Adjusting the strain along [110] under uniaxial stress to set the maximum zone-centre phonon frequency without LO shift of TiO2 (P4_2/mnm)

The task here is to find the strain along [110] under uniaxial stress at which the maximum zone-centre phonon frequency without LO shift of TiO2 (P4_2/mnm) comes to 763.5 cm⁻¹, within 2.0 cm⁻¹. We answer it by calculation with PBEsol in Quantum ESPRESSO 7.5. We are restricted to the settings 0, +1.5, +3 and +4.5 %, since these are the only ones for which calculations can be run.

The first run, at 0 %, gives 796.0 cm⁻¹. A value that is too high at the very edge of the range leaves only one side to search. Of the settings on that side, +1.5 % comes next. It gives 782.2 cm⁻¹. Drawing a straight line through the last two results, we expect the target at about +3.5 %. The closest setting we can use is +3 %. It gives 771.5 cm⁻¹. A straight line through the last two points meets the target at about +4.1 %. The nearest available setting, +4.5 %, yields 763.4 cm⁻¹. The target of 763.5 cm⁻¹ is thus met within the tolerance, and the search ends.